Using revTPSS in VASP, we calculate the mean nearest-neighbour distance of 14 crystals of space group Pmm2 one after the other until one reaches 2.625 Å within 0.030 Å. Each candidate comes with a known mean atomic mass, listed here.

<table>
<tr><th>candidate</th><th>mean atomic mass (u)</th></tr>
<tr><td>Nb3Al3Ru2</td><td>70.23</td></tr>
<tr><td>NbWC2</td><td>75.19</td></tr>
<tr><td>NaLiSb2Se4</td><td>73.67</td></tr>
<tr><td>TiPbSeO2</td><td>73.21</td></tr>
<tr><td>MgInB2C2</td><td>30.79</td></tr>
<tr><td>Al2In2SbAs2P</td><td>73.27</td></tr>
<tr><td>MgCdSnO3</td><td>50.57</td></tr>
<tr><td>Nb3Co3Ru5Mo</td><td>88.07</td></tr>
<tr><td>MgCdB2C2</td><td>30.39</td></tr>
<tr><td>PtIrW2</td><td>188.75</td></tr>
<tr><td>GaIn3As4</td><td>89.23</td></tr>
<tr><td>TaCd2SbAs4</td><td>103.40</td></tr>
<tr><td>SrTiSeO2</td><td>49.29</td></tr>
<tr><td>Al3Ru2W3</td><td>104.33</td></tr>
</table>

Among crystals of space group Pmm2, a higher mean atomic mass mostly goes with a larger mean nearest-neighbour distance, as earlier results show. The search uses this relation to choose its candidates.

We take NbWC2 first and obtain a mean nearest-neighbour distance of 2.205 Å.

Too low a value calls for a higher mean atomic mass. With 104.33 u, Al3Ru2W3 fits, and its calculation yields 2.619 Å.

The result meets the target of 2.625 Å, so this crystal is the one sought.